Among 12 crystals that contain carbon, the one with a minimum direct gap of 1.4 eV, within 0.2 eV, is sought. Candidates are calculated one after another with AM05, using Quantum ESPRESSO. Before these calculations, the structures had been relaxed with PBEsol.

The table below lists each candidate together with its mean atomic mass, which is already known.

\begin{tabular}{lrr}
\hline
candidate & structure & mean atomic mass (u) \\
\hline
CdCO3 & R-3c & 34.48 \\
MgCO3 & R-3c & 16.86 \\
CaCdC2O6 & R-3 & 27.25 \\
CaZnC2O6 & R-3 & 22.55 \\
CaPbC2O6 & R-3 & 36.73 \\
K2PdC2 & P-3m1 & 41.73 \\
CaMgC2O6 & R-3 & 18.44 \\
Sn2CO6 & C2 & 38.38 \\
ZnCO3 & R-3c & 25.08 \\
GeC3O8 & C2 & 19.72 \\
Si2CO6 & C2 & 18.24 \\
CaCO3 & R-3c & 20.02 \\
\hline
\end{tabular}

Previous results for crystals that contain carbon show mean atomic mass and minimum direct gap varying in opposite directions in most cases, those with a higher mean atomic mass having a smaller minimum direct gap. This was used to direct the search. For the first candidate, CaZnC2O6, the minimum direct gap comes out as 5.0 eV. To lower the result, a candidate with a higher mean atomic mass is selected: K2PdC2 (41.73 u), giving 1.4 eV. Its value lies within the tolerance, and it is thus the crystal sought.